## A target change in volume per atom among point defects in crystals that contain mercury

Among 8 point defects in crystals that contain mercury, we looked for one with a change in volume per atom of -2.069 %, allowing 0.100 %, and evaluated the candidates one by one with LDA in VASP.

The distance to the site's neighbours of every candidate is available from earlier calculations and is collected here.

<table>
<tr><th>candidate</th><th>crystal structure</th><th>defect</th><th>mean distance to neighbours (Å)</th></tr>
<tr><td>ZnHg3Te4</td><td>P-4m2</td><td>16.7% Cu</td><td>2.510</td></tr>
<tr><td>Li4HgRh2Si</td><td>R3m</td><td>Ga-doped, cell of 32 atoms</td><td>2.543</td></tr>
<tr><td>Hg8Te2Se3S3</td><td>P3m1</td><td>Br-doped, cell of 48 atoms</td><td>2.936</td></tr>
<tr><td>LiHg3</td><td>P6_3/mmc</td><td>Ni-doped, cell of 24 atoms</td><td>2.962</td></tr>
<tr><td>HgZnTe2</td><td>R3m</td><td>Sb-doped, cell of 28 atoms</td><td>2.959</td></tr>
<tr><td>Cd3HgTe2Se2</td><td>Pmm2</td><td>25% As, −1% biaxial strain in the (001) plane</td><td>2.560</td></tr>
<tr><td>Hg2TeS</td><td>R3m</td><td>Li-doped, cell of 28 atoms</td><td>2.568</td></tr>
<tr><td>ZnHg2Te3</td><td>Imm2</td><td>Cd-doped, cell of 30 atoms</td><td>2.775</td></tr>
</table>

Earlier results for point defects in crystals that contain mercury show that those with a larger distance to the site's neighbours mostly have a larger change in volume per atom, which guides the choice among these candidates. We started with Sb-doped HgZnTe2, which gives 2.997 %. This is too high, so we turned to a crystal with a smaller distance to the site's neighbours: Cd3HgTe2Se2 with 25% As, whose distance to the site's neighbours is 2.560 Å, gives -1.995 %. The target, -2.069 %, is thus matched within the tolerance, and the search ends with this crystal after two runs.